We look for the biaxial strain in the (010) plane at which Ag5PS4Cl2 (Amm2) has a volume per atom of 22.319 Å³. A result within 0.040 Å³ of this counts as a match. All runs use PET-OMat-S in UPET. Only the following settings are open to us for calculations: -1.6, -0.8, 0, +0.8 and +1.6 %. Any answer must come from one of these.

We begin at 0 %. This first run gives 22.121 Å³.

Let us use what we know from physics. The current value is too low, and stretching a crystal usually gives it more volume. That points us toward +0.8 %, and the calculation gives 22.309 Å³. This is close enough to the target of 22.319 Å³, so the search ends after two runs.